**A target effective hole mass among crystals that contain aluminium**

Calculations with PBEsol+D3(BJ), run in VASP, are used here to find which of 12 crystals that contain aluminium has an effective hole mass of 0.12 mₑ, within a tolerance of 0.01 mₑ, testing one candidate at a time.

For each of the candidates, the band gap is known from previous calculations:

```
candidate                  band gap (eV)
Al2In4As5P (P3m1)                   0.46
AlP (zinc blende)                   1.40
Al4As3P (P-43m)                     1.18
Al4As3P (Amm2)                      1.13
AlSbO3 (cubic perovskite)           1.07
GaAlSb2 (P-4m2)                     0.47
Al4SbAs3 (P-43m)                    0.61
AlGa2P3 (P6_3mc)                    1.30
AlGa2As3 (P6_3mc)                   0.88
Al4AsP3 (P-43m)                     1.10
Al2TeSe (R3m)                       0.69
LiAlSe2 (R3m)                       0.89
```

Previous results for crystals that contain aluminium point to a pattern. Those with a larger band gap tend to have a larger effective hole mass, and this pattern steers the search.

Starting with Al4AsP3, we find an effective hole mass of 0.32 mₑ. This is too high, so the next candidate should have a smaller band gap: Al4SbAs3, with 0.61 eV. It gives 0.21 mₑ. The result is above the target. Turning to a crystal with a smaller band gap, we pick Al2In4As5P (0.46 eV) and get 0.12 mₑ. The target of 0.12 mₑ has now been reached closely enough, and this crystal ends the search after three runs.